Searching crystals of space group P-3m1 that contain selenium for a chosen density of states near the Fermi level

The question was which of 13 crystals of space group P-3m1 that contain selenium reaches a density of states near the Fermi level of 0.17 states/eV per atom within 0.03 states/eV per atom, and we answered it by calculating one candidate at a time with rVV10 in the unnamed code.

The mean nearest-neighbour distance of every candidate is available from earlier calculations and is collected here.

```
candidate  mean nearest-neighbour distance (Å)
Al2Ge2Se5                                2.689
TiSe2                                    2.583
PtSnSe4                                  2.679
NbSnSe2S2                                2.631
Ga2SeS2                                  2.369
SnTeSe                                   2.919
ReTeSe                                   2.622
TaSnSe2S2                                2.627
CrSe2                                    2.514
Ga2Ge2Se5                                2.694
VSe2                                     2.520
NbSe2                                    2.641
Ga2Fe2Se5                                2.497
```

Earlier results for crystals of space group P-3m1 that contain selenium show that those with a larger mean nearest-neighbour distance mostly have a lower density of states near the Fermi level, which guides the choice among these candidates.

We started with NbSnSe2S2, which gives 0.41 states/eV per atom. The value is above the target, and the next candidate therefore has a larger mean nearest-neighbour distance. For Ga2Ge2Se5, with 2.694 Å, the result is 0.18 states/eV per atom. The target, 0.17 states/eV per atom, is thus matched within the tolerance, and the search ends with this crystal after two runs.